**Search among crystals of space group I4_1/amd for a target elastic constant C11**

We searched 11 crystals of space group I4_1/amd for one with an elastic constant C11 of 241.32 GPa (within 8.00 GPa). Candidates were calculated one after another with PBE in VASP. The table below lists the formation energy of each candidate, taken from earlier calculations.

| candidate | formation energy (eV/atom) |
|---|---|
| LaNO4 | -1.4017 |
| HfSiO4 | -3.2025 |
| ScAsO4 | -2.2301 |
| LaAsO4 | -2.3887 |
| YBiO4 | -1.8648 |
| YPO4 | -3.0555 |
| BaLi4N2 | -0.4111 |
| TiO2 | -3.0711 |
| YAsO4 | -2.3911 |
| SnSiO4 | -2.0551 |
| SnO2 | -1.5858 |

Earlier results had shown that, for crystals of space group I4_1/amd, the formation energy and elastic constant C11 mostly move in opposite directions, a higher formation energy going with a lower elastic constant C11. This informed the choice.

We started with YBiO4, which gave 169.45 GPa.

The value was below the target. We moved to a lower formation energy and took YAsO4 (-2.3911 eV/atom), which gave 212.29 GPa.

Following a straight line through the last two points, we aimed for a formation energy of about -2.7477 eV/atom. The nearest remaining crystal, YPO4 at -3.0555 eV/atom, gave 237.90 GPa.

It was within the tolerance, so this crystal was the one sought and the search stopped.